This search targets a band gap of 0.22 eV (within 0.04 eV) among 11 crystals of space group I-4m2. I calculate candidates one by one with PW91 in SIESTA 5.4.2.

For guidance, the table below gives the known mean atomic mass of each candidate.

\begin{tabular}{lr}
\hline
candidate & mean atomic mass (u) \\
\hline
LiCr4SbO8 & 33 \\
Al3Sb2N & 56 \\
Al3Sb2As & 67 \\
CdHg4Te5 & 155 \\
ZnCd2S3 & 64 \\
Si9Sn & 37 \\
CdHg4Se5 & 131 \\
Al3As2N & 41 \\
Al3Sb2P & 59 \\
AlIn2SbP2 & 73 \\
CdHg4S5 & 108 \\
\hline
\end{tabular}

Earlier results for crystals of space group I-4m2 show that those with a higher mean atomic mass mostly have a smaller band gap. I use this trend to guide the choice of the next candidate.

I start with Si9Sn, whose band gap comes out as 0.32 eV. The value lies above the target, so I select Al3As2N, with a higher mean atomic mass of 41 u. I find 0.22 eV. The value agrees with 0.22 eV within the tolerance, so this crystal is the answer to the search.